What strain along [100] under uniaxial stress gives CdHgS2 (Cm) the volume per atom we want?

The question here is which strain along [100] under uniaxial stress brings the volume per atom of CdHgS2 (Cm) to 25.789 Å³, within 0.007 Å³. We answer it with r2SCAN calculations in VASP. Only -1, -0.5, 0, +0.5 and +1 % are available as settings for the runs.

To begin with, a run at 0 % gives 25.822 Å³.

Physics gives a clear hint here, since stretching a crystal usually gives it more volume. As the value so far is too high, the next step is -1 %, which yields 25.755 Å³.

A linear estimate from the last two runs points to about -0.49 %. The nearest setting we can use is -0.5 %, and it gives 25.789 Å³.

With this result inside the tolerance, the search is complete after three runs.